## Finding a crystal with a set transverse speed of sound among crystals of three elements

Among 12 crystals of three elements, one with a transverse speed of sound of 1.903 km/s is sought. The tolerance is 0.080 km/s. Calculations use PBEsol in the unnamed code and cover one candidate per run. The mean atomic mass is available for all candidates. The table shows it.

| candidate | mean atomic mass (u) |
|---|---|
| CdBiO3 (R3) | 73.9 |
| NbNi2Si2 (I4/mmm) | 53.3 |
| MgCd2O3 (P3m1) | 49.5 |
| Ti3TaSi4 (Pmm2) | 54.6 |
| In4Sb3P (P-43m) | 106.9 |
| Ti3Al2Mo (P-3m1) | 48.9 |
| TaSi3C4 (P3m1) | 39.2 |
| MgZnSe2 (R3m) | 61.9 |
| Zn6Se5S (P31m) | 68.3 |
| SrTiO3 (R3m) | 36.7 |
| MgZn2O3 (P3m1) | 33.8 |
| In3AsN2 (I-4m2) | 74.6 |

Earlier results cover crystals of three elements. Within this group, the transverse speed of sound is mostly lower when the mean atomic mass is higher. This trend guides the next choice. The search starts with CdBiO3. The calculated transverse speed of sound is 2.032 km/s. The value lies above the target. So the next candidate should have a higher mean atomic mass. In3AsN2 is chosen, at 74.6 u. Its result is 2.038 km/s. With In3AsN2, the value moved the wrong way. So the mean atomic mass alone does not decide the outcome. Since the value is too high, In4Sb3P follows. Its mean atomic mass of 106.9 u is higher. The calculation gives 1.958 km/s. This is the crystal looked for. The search concludes.